# The biaxial strain in the (001) plane at which Si3Ge3N8 (Pm) reaches a target volume per atom

At which biaxial strain in the (001) plane does the volume per atom of Si3Ge3N8 (Pm) come to 11.34 Å³, within 0.02 Å³? We determine this with r2SCAN in VASP. The available settings are -1.6, -0.8, 0, +0.8 and +1.6 %, and no others.

A first calculation at +1.6 % gives 11.57 Å³. So far the result is too high, and stretching a crystal usually gives it more volume. The search therefore continues with 0 % and obtains 11.35 Å³. With this value inside the tolerance, no further run is needed.